Problem: which of the 10 crystals of space group Cm has a Young's modulus of 87.5 GPa, to within 1.0 GPa? The Young's modulus is calculated with Stillinger-Weber in LAMMPS, one candidate at a time.

Earlier calculations give the volume per atom of each candidate, listed below.

| candidate | volume per atom (Å³) |
|---|---|
| Cd7HgS8 | 24.872 |
| Cd5HgTe3Se3 | 30.784 |
| Zn3Cd5S8 | 22.828 |
| Cd7Te5SeS | 31.607 |
| ZnHg3Te4 | 32.287 |
| Hg4TeSeS2 | 27.763 |
| Cd3HgTe3Se | 32.312 |
| Cd6Te4SeS | 31.220 |
| Hg5SeS4 | 25.695 |
| Zn3HgTe4 | 29.618 |

Earlier results suggest that, for crystals of space group Cm, a larger volume per atom usually comes with a lower Young's modulus, so we choose accordingly.

1. Starting with ZnHg3Te4, the calculated Young's modulus is 42.6 GPa.
2. Too low, so Zn3Cd5S8 is tried next, with its smaller volume per atom of 22.828 Å³. Result: 87.7 GPa.

This crystal therefore meets the requirement, which ends the search.